### NaLi3C2O6 (C2/m): adjusting pressure to reach a target density

The aim is to find the pressure at which NaLi3C2O6 (C2/m) has a density of 2.583 g/cm³, to within 0.040 g/cm³. The runs use PBE in VASP 6.6.1. Only the settings 0, 4, 8 and 12 GPa are available, so the search is limited to these values.

Run one is at 0 GPa. It gives 1.965 g/cm³. So far the result is too low. We know that pressure raises the density, so the next run uses 4 GPa. It gives 2.326 g/cm³. A linear estimate based on the last two runs gives 6.8 GPa. Next is 8 GPa, the closest available setting, with a result of 2.568 g/cm³. The value lies within the tolerance of the target, so no further runs are needed.